## Which of the crystals of space group C2 that contain sulfur has the wanted volume per atom?

The aim here is to find, among 11 crystals of space group C2 that contain sulfur, one with a volume per atom of 23.008 Å³ to within 0.200 Å³. Each candidate is calculated in turn using Stillinger-Weber in LAMMPS.

The candidates and their known mean atomic mass are as follows.

| candidate | mean atomic mass (u) |
|---|---|
| Cd6TeS5 | 80.20 |
| Zn2Cd4TeS5 | 72.36 |
| Zn4Te2SeS | 78.47 |
| Zn4Hg2Te4SeS | 107.01 |
| Zn6Te4SeS | 84.48 |
| Hg6TeSe3S2 | 136.01 |
| Zn5Se2S3 | 58.10 |
| Zn6Te5S | 88.53 |
| Cd4Hg2Te4SeS | 122.69 |
| ZnCd2S3 | 64.40 |
| Zn6TeSe3S2 | 68.41 |

Earlier work on crystals of space group C2 that contain sulfur suggests a helpful rule for them: where the mean atomic mass is higher, the volume per atom is mostly larger as well. This guides the choice.

The search opens with Cd4Hg2Te4SeS, and its volume per atom is 31.265 Å³. Too high, so a lower mean atomic mass is called for. The next choice is ZnCd2S3, at 64.40 u, and it yields 23.081 Å³. This crystal fits the target of 23.008 Å³, which ends the search.